I want to know at which biaxial strain in the (001) plane the band gap of ZrHf2TiO8 (Pmm2) reaches 3.45 eV, within 0.01 eV. I answer this with PBEsol calculations in CP2K. The available runs cover -2, -1, 0, +1 and +2 % and nothing in between.

My first calculation is at 0 %. It gives 3.38 eV. The value is too low. With a single run I cannot tell the direction, so I make a second run at +2 %, which gives 3.26 eV. Drawing a straight line through the last two results puts the target at about -1.2 %. At -1 %, the nearest setting I can use, the result is 3.45 eV. That is within the tolerance, so I ended the search here after three runs.